For WMo3S8 (single layer), the strain along a shortest lattice vector under uniaxial stress is to be found at which the mean nearest-neighbour distance equals 2.3891 Å within 0.0006 Å. To this end, a series of calculations is performed in GPAW with PBEsol. Runs were possible at 0, +1.5, +3 and +4.5 % only, and the discussion below is confined to these settings.

As a starting point, the calculation at +4.5 % gives 2.3804 Å. The value obtained at the extreme setting used first is too low. This leaves only the settings on one side to be examined, beginning with +3 %, for which the calculation gives 2.3848 Å. From the last two runs, a linear estimate gives about +1.5 %. Of the available settings, +1.5 % lies closest, and it yields 2.3891 Å. With this result, the target of 2.3891 Å is met within the tolerance, and the search concludes after three runs.